Determination of the biaxial strain in the (001) plane at which Ca2In (Pnma) attains a specified volume per atom

For Ca2In (Pnma), runs with optB88-vdW in CP2K were used to locate the biaxial strain in the (001) plane that gives a volume per atom of 31.94 Å³ ± 0.07 Å³. Calculations are available only at the following settings: -1, 0, +1 and +2 %.

The first run, at +2 %, gives 32.34 Å³.
As stretching a crystal usually gives it more volume, and the value obtained so far was too high, the search continued with 0 %. The result was 31.46 Å³.
A straight line through the last two runs reaches the target at about +1.1 %. The nearest available setting is +1 %, which gives 31.90 Å³.
This is within the tolerance, and the search ends here.